Which crystal should we pick? The candidates are 14 crystals of three elements. The goal is a density of 8.0 g/cm³, within 0.2 g/cm³. We compute the density of each candidate separately, with PBEsol in VASP.

Each candidate's mean atomic mass is known in advance. The table gives it:

| candidate | structure | mean atomic mass (u) |
|---|---|---|
| Eu2AuGe | Heusler | 143.38 |
| Ti5NbN6 | C2/m | 34.69 |
| Pb2HN | R-3m | 107.35 |
| KLi6Sc | R-3m | 15.71 |
| Sc2Ni3S2 | R-3m | 47.16 |
| HfFePb | P-62m | 147.18 |
| MnFeNi6 | Pmm2 | 57.87 |
| CeHfN2 | P4/mmm | 86.66 |
| Ga2SbP | P4/mmm | 73.05 |
| Mn4Al5Co | P4/mmm | 41.36 |
| Ta3Si2Ge4 | C2 | 98.84 |
| TaNb2P3 | I4/mmm | 76.61 |
| ScAgS2 | R3m | 54.24 |
| Ta4NbP5 | P-6m2 | 97.16 |

For crystals of three elements, past results show a trend. When the mean atomic mass is higher, the density is mostly higher as well. We let this guide the search. Candidate one is KLi6Sc, with a result of 1.0 g/cm³. Since the value is too low, a crystal with a higher mean atomic mass is chosen next. This is Ta3Si2Ge4, with 98.84 u, and it gives 10.7 g/cm³. Draw a straight line through the last two results. It puts the target at a mean atomic mass of about 75.70 u. Of the candidates left, TaNb2P3 comes nearest, at 76.61 u. It gives 8.0 g/cm³. That is our crystal. In total we made three runs.